Here we search 15 crystals that contain hafnium for a longitudinal speed of sound of 7.8 km/s, allowing 0.2 km/s. The calculations use PET-OMat-S in UPET 0.3.1 and treat one candidate at a time. Earlier calculations provide the volume per atom of every candidate, which we collect here.

```
candidate    structure  volume per atom (Å³)
ZrHfTi2Si4         P-1                  16.3
Zr6HfRuN8         P2/m                  11.8
ScZrHf2           Pmm2                  22.9
HfCoCu2Se4       I-42m                  22.9
HfGe5Pb4           I-4                  32.6
HfTi2N3         I4/mmm                  10.4
HfTiC              R3m                  14.8
Hf2PdPtSiGe       Pmm2                  19.1
ZrHfSn2O8           Pm                  19.1
HfTiSi2Ge2        F222                  16.2
Hf2TiVO8          C2/m                  11.6
HfV7N8            P2/m                   9.2
Zr2Hf2VN5         R-3m                  11.4
Sc2HfN3          P-3m1                  11.6
HfGeO4            Cmmm                  11.3
```

Among crystals that contain hafnium, a larger volume per atom has mostly gone together with a lower longitudinal speed of sound in earlier results. This helps us decide which candidate to try next.

For HfTi2N3, the first crystal we calculate, the longitudinal speed of sound is 7.4 km/s.

Since the value is too low, the next candidate should have a smaller volume per atom. We take HfV7N8, with 9.2 Å³, which gives 7.8 km/s.

That matches the target of 7.8 km/s, so this is the crystal we wanted, and the search is complete after two runs.